The search covers 10 crystals that contain oxygen and looks for a mean nearest-neighbour distance of 2.01 Å ± 0.01 Å. Each candidate gets its own LDA calculation in SIESTA. The table gives the known mean atomic mass of each candidate.

\begin{tabular}{lrr}
\hline
candidate & structure & mean atomic mass (u) \\
\hline
NaTaO3 & cubic perovskite & 50 \\
MgBeO2 & P3m1 & 16 \\
NaBiO2 & P6\_3/mmc & 66 \\
BaSrTi2O6 & Pmm2 & 42 \\
Li4Cd2SiGeO8 & Pm & 30 \\
Na2LiRh3O6 & C2/m & 38 \\
TiO2 & fluorite & 27 \\
Sr2HgPdO4 & P4/mmm & 68 \\
NaAlO2 & R-3m & 20 \\
ScTaPb2O6 & P4/mmm & 74 \\
\hline
\end{tabular}

In crystals that contain oxygen, a higher mean atomic mass usually comes with a larger mean nearest-neighbour distance, according to earlier results. The search relies on this.

The search begins with NaBiO2, whose mean nearest-neighbour distance is 2.18 Å. The result exceeds the target. We move to a lower mean atomic mass and pick BaSrTi2O6 (42 u), which gives 2.08 Å. The last two results, joined by a straight line, call for a mean atomic mass near 25 u. Among the candidates left, TiO2 at 27 u comes nearest and gives 2.05 Å. That is too high, so the next candidate has a lower mean atomic mass: NaAlO2, at 20 u. It gives 2.02 Å. The value falls within the tolerance, which makes this the crystal the search looks for.